Matching a target surface energy within a set of films with (10-10) faces

Here we search for a surface energy of 1.6 J/m², within 0.1 J/m², among 9 films with (10-10) faces. Candidates are calculated one at a time with PBEsol in GPAW.

The table below lists the mean nearest-neighbour distance for each candidate, taken from earlier calculations.

| candidate | crystal structure | film | mean nearest-neighbour distance (Å) |
|---|---|---|---|
| Al3CoNi2(10-10) | P-3m1 | 10.5 Å | 2.408 |
| CuPt(10-10) | R-3m | 4.7 Å | 2.524 |
| BP(10-10) | wurtzite | 16.5 Å | 1.926 |
| AlGa(10-10) | R-3m | 8.3 Å | 2.761 |
| RhB(10-10) | NiAs type | 5.8 Å | 2.050 |
| ZrSiC2(10-10) | P6_3mc | 14.2 Å | 1.943 |
| CdTe(10-10) | wurtzite | 15.8 Å | 2.768 |
| CuI(10-10) | wurtzite | 10.9 Å | 2.535 |
| FeSe(10-10) | NiAs type | 12.9 Å | 2.449 |

We pick candidates with one trend in mind. In earlier results for films with (10-10) faces, a larger mean nearest-neighbour distance mostly came with a lower surface energy. The first candidate is ZrSiC2(10-10), and its surface energy comes out as 1.1 J/m². Since we are below the target, we move to a smaller mean nearest-neighbour distance and try BP(10-10), with a mean nearest-neighbour distance of 1.926 Å. This gives 1.7 J/m². The result is within the tolerance, and this crystal is the one the search was after.